# Searching crystals that contain lanthanum for a target formation energy

The aim was to find, among 9 crystals that contain lanthanum, a crystal with a formation energy of −0.39 eV/atom within 0.09 eV/atom. Calculations used PBE in Quantum ESPRESSO, one candidate after another. We list below the volume per atom of each candidate. The values come from earlier calculations.

```
candidate           volume per atom (Å³)
La2AlRuO6 (P4/mmm)                 11.88
LaScTa2O8 (P2)                     13.12
La3Sn2N3O4 (Immm)                  14.92
La3InC (Pm-3m)                     28.89
LaZrNO2 (Pmma)                     14.61
LaS (rock salt)                    25.51
La2ZnPd (P4/mmm)                   25.83
LiLaO2 (P3m1)                      16.97
LaSc2BiO6 (P3m1)                   14.01
```

Among crystals that contain lanthanum, a larger volume per atom mostly goes with a higher formation energy, according to earlier results. This trend guided the search.

La3Sn2N3O4 was calculated first. It gives −1.63 eV/atom. The result falls short of the target. LaS, with its larger volume per atom of 25.51 Å³, gives −2.18 eV/atom. The result for LaS runs against the expected trend. So the volume per atom does not fully determine the outcome. To raise the result, we chose La3InC, whose volume per atom is larger (28.89 Å³). This gives −0.35 eV/atom. The result is within the tolerance, so the search ends with this crystal after three runs.